For Sr (fcc), find the share of Sr replaced by Li that gives a maximum zone-centre vibration frequency of 256.1 cm⁻¹, within 6.0 cm⁻¹. Method PBEsol, program VASP 6.6.1. The settings are limited to 0, 25, 50, 75 and 100 %.

First run at 100 %: 353.1 cm⁻¹. With the first run at an end of the range and its value too high, only one direction is left. Running 50 % gives 238.2 cm⁻¹. The results at 50 % and 100 % straddle the target. 75 % lies between and gives 253.8 cm⁻¹. This is within tolerance, and the search ends after three runs. Interpolated between the runs, the setting for exactly 256.1 cm⁻¹ is about 75.6 %.